### Tuning the density of AlIn3As4 (R3m) by biaxial strain in the (0001) plane

The target is a density of 5.373 g/cm³ for AlIn3As4 (R3m), within 0.009 g/cm³. We calculate with PBEsol in VASP to locate the biaxial strain in the (0001) plane that gives it. Runs are available at -2.4, -1.6, -0.8 and 0 % and at no other setting.

At -0.8 %, the first calculation yields 5.249 g/cm³. The value so far is too low. Since stretching a crystal usually lowers its density, the search moves to -1.6 %, which gives 5.309 g/cm³.

A straight line through the last two runs reaches the target at about -2.45 %. The nearest available setting, -2.4 %, gives 5.369 g/cm³. With this the search reaches 5.373 g/cm³ within the tolerance and stops.